# Selecting from crystals that contain ruthenium by degree of spin polarisation near the Fermi level

Using PBEsol in SIESTA, we calculate the degree of spin polarisation near the Fermi level of 9 crystals that contain ruthenium one by one until a value of 62.44 %, within 2.00 %, is found. Relaxation of the crystal structures had been carried out earlier, with PBE.

The mean atomic mass of each candidate is already known and is listed below.

```
candidate   structure  mean atomic mass (u)
CoRhRu2         P-6m2                 91.00
Sr2ZrRuO6        C2/m                 46.35
CoNiPdRu         Pmmm                 81.28
Co3Ni3RuGe         R3                 65.82
Al2CoPtRu2       P4mm                 85.02
CoRu2Mo         P-6m2                 89.26
BaSrRu2O6       Fm-3m                 52.31
Fe2NiRu        P4/mmm                 67.86
AlFeNiRu        F-43m                 60.65
```

For crystals that contain ruthenium, earlier results indicate that the degree of spin polarisation near the Fermi level is mostly lower when the mean atomic mass is higher. The search makes use of this.

The search begins with Sr2ZrRuO6. Its degree of spin polarisation near the Fermi level is 95.24 %. This is too high, so a crystal with a higher mean atomic mass comes next: Co3Ni3RuGe, whose mean atomic mass is 65.82 u. It gives 37.94 %. From the last two results, a linear estimate suggests a mean atomic mass of about 57.50 u. We therefore calculate AlFeNiRu, whose mean atomic mass of 60.65 u is the closest left, and obtain 63.58 %. AlFeNiRu meets the target with 63.58 %, after three runs.